# Mo4Se7S (Pm): density against strain along [100] under uniaxial stress

Runs with PET-MAD-S 1.6+D3(BJ) in UPET 0.3.1 are used to find the strain along [100] under uniaxial stress at which Mo4Se7S (Pm) reaches a density of 6.70 g/cm³. A deviation of up to 0.01 g/cm³ is accepted. Runs are possible only at -2.4, -1.2, 0, +1.2 and +2.4 %.

At 0 %, the first run yields 6.58 g/cm³. So far the result is too low. Since stretching a crystal usually lowers its density, the next run uses -2.4 %. The result is 6.69 g/cm³. The result lies within the tolerance. No further runs are needed.